## Finding the biaxial strain in the (0001) plane at which MoTe2 (P6_3/mmc) reaches a chosen band gap

The aim here is to find the biaxial strain in the (0001) plane at which the band gap of MoTe2 (P6_3/mmc) reaches 1.030 eV, within 0.005 eV. This is done with calculations using HSE06@PBE in GPAW 26.7.0. Before these calculations, the crystal structures were relaxed with rev-vdW-DF2, which is another method. Calculations can only be carried out at the following settings: -0.75, 0, +0.75 and +1.5 %.

The search starts at 0 %, where the result is 1.061 eV. The value is above the target. Since a single run does not show the direction, a second run at +0.75 % is needed, and it gives 1.027 eV. This result is close enough to the target of 1.030 eV, and the search stops after two runs.